The minimum direct gap of CeO2 (fluorite) as a function of biaxial strain in the (001) plane

Using GPAW with PBEsol, we search for the biaxial strain in the (001) plane giving CeO2 (fluorite) a minimum direct gap of 1.990 eV, within 0.010 eV. We can run at -2, -1, 0, +1 and +2 % only.

First, at 0 %: 2.053 eV. Too high so far. To find the right direction, a second run at -1 % is made, giving 2.085 eV. A straight line through the last two runs reaches the target at about +2.0 %. The nearest available setting is +2 %, which gives 1.909 eV. From a straight line through the two latest results, the target should lie near +0.6 %. The closest setting, +1 %, gives 1.987 eV. That is close enough to the target of 1.990 eV, and the search stops here.